**Required pressure for a given mean nearest-neighbour distance of LiBr (rock salt)**

I need the pressure at which LiBr (rock salt) has a mean nearest-neighbour distance of 2.672 Å, with a tolerance of 0.006 Å. To find it I ran PBE+D4 calculations in CP2K at several settings. For this check, calculations are possible at 0, 1.5, 3 and 6 GPa only, and I cannot add intermediate settings.

A first calculation at 3 GPa yields 2.638 Å. The value so far is too low. Since pressure usually brings the atoms closer together, I moved to 0 GPa, which gave 2.713 Å.

From the last two runs, a linear estimate points to about 1.6 GPa, so I chose 1.5 GPa as the nearest available setting. It gives 2.672 Å. That is within tolerance, so I stopped there.